**Selecting from crystals that contain bismuth on the basis of formation energy**

One at a time, 11 crystals that contain bismuth are calculated with PBEsol in GPAW until one shows a formation energy of -0.38 eV/atom, within 0.09 eV/atom. The following table gives the known mean atomic mass of each candidate.

```
candidate            mean atomic mass (u)
In4Bi3P (I4mm)                        140
TiAlBi2O6 (R3)                         59
Au2BiCl (R3m)                         160
RuBiO3 (R3m)                           72
Sn2Pb4Bi2O13 (Imm2)                    81
Tl2BiSbSe4 (C2/m)                     132
Lu3NiPt2Bi3 (Imm2)                    178
Co2AuBiO4 (C2/m)                       73
FeCoBi2O6 (P4mm)                       63
CoCuSnBi (P3m1)                       113
BiF3 (Pnma)                            66
```

Among crystals that contain bismuth, a higher mean atomic mass has mostly gone with a higher formation energy in earlier results, and this guides the search.

For Au2BiCl, the first candidate, the result is 0.12 eV/atom. Too high a result calls for a lower mean atomic mass, and Tl2BiSbSe4, with 132 u, gives -0.37 eV/atom. The crystal thus meets the target within the tolerance, and the search ended.